At which biaxial strain in the (0001) plane does the in-plane stress of ZrSi (NiAs type) reach 1.023 GPa, within 0.200 GPa? This was determined by PBEsol calculations in VASP 6.6.1. The available settings are limited to -1.6, -0.8, +0.8 and +1.6 %.

The search begins at −1.6 %, where the result is −2.075 GPa. So far the value is too low. It is known that more stretching needs more tensile stress. The search therefore continues with −0.8 %, and the result is −1.044 GPa. A linear estimate from the last two results places the target near +0.80 %, so the next run is made at +0.8 %, yielding 1.080 GPa. This agrees with the target of 1.023 GPa within the tolerance, and the search ends after three runs.